Among 8 crystals that contain phosphorus, I searched for one with a band gap of 1.17 eV, within 0.05 eV. The calculations used vdW-DF-cx in SIESTA, one candidate per run. The crystal structures had been relaxed beforehand with PBE, a different method from the one used here. This table lists the known mean atomic mass of every candidate.

| candidate | mean atomic mass (u) |
|---|---|
| AlIn3As3P (Amm2) | 78 |
| Al7As4P3 (C2) | 42 |
| TaVAsP (Imm2) | 84 |
| Al7Sb2As2P3 (P1) | 48 |
| Ga4SbAs2P (Amm2) | 73 |
| MgGeBiP (R3m) | 84 |
| GaIn2BP4 (Pm) | 54 |
| MgGeSbP (R3m) | 62 |

Among crystals that contain phosphorus, a higher mean atomic mass mostly goes with a smaller band gap. That is what earlier results show. It guided my choice here. I started with MgGeBiP, which gives 0.00 eV. Too low, so I picked GaIn2BP4, whose mean atomic mass is lower at 54 u. Its result is 0.22 eV. The value is too low. Next came Al7As4P3, with a lower mean atomic mass of 42 u. That gives 1.49 eV. From the last two runs, a linear estimate gives a mean atomic mass of roughly 45 u. Al7Sb2As2P3 has 48 u, the nearest of those left. The result is 1.29 eV. I stopped the search after four runs without a match. We were aiming for 1.17 eV. The results and the search rule put the wanted mean atomic mass between 48 u and 54 u. No candidate left untried has a mean atomic mass in that window. The closest was Al7Sb2As2P3, with 1.29 eV.